**Screening of crystals that contain silicon for a target mean nearest-neighbour distance**

The aim was to identify, among 8 crystals that contain silicon, a crystal whose mean nearest-neighbour distance equals 1.625 Å to within 0.010 Å. Calculations at the PET-OMat-S level were run with UPET for one candidate at a time. Known values of the mean atomic mass for the candidates are listed as follows.

| candidate | mean atomic mass (u) |
|---|---|
| Co2NiRuSi8 (Cmmm) | 41.86 |
| Si3Sn (Fmm2) | 50.74 |
| SiO2 (P4_12_12) | 20.03 |
| Si3Ge8Sn3 (Cm) | 72.96 |
| Ta2PtWSi2Ge2 (Pm) | 117.78 |
| Si11GeC2 (R3m) | 28.97 |
| SiGe4 (C2/m) | 63.72 |
| Cr3Si (Pm-3n) | 46.02 |

For crystals that contain silicon, it was found earlier that the mean nearest-neighbour distance is mostly larger where the mean atomic mass is higher. This trend is used in selecting candidates.

A first calculation for Cr3Si gave 2.323 Å. The value exceeds the target. Accordingly, SiO2, whose mean atomic mass is lower at 20.03 u, was calculated next and yielded 1.625 Å. The target of 1.625 Å is thus met within the tolerance, and the search is concluded after two runs.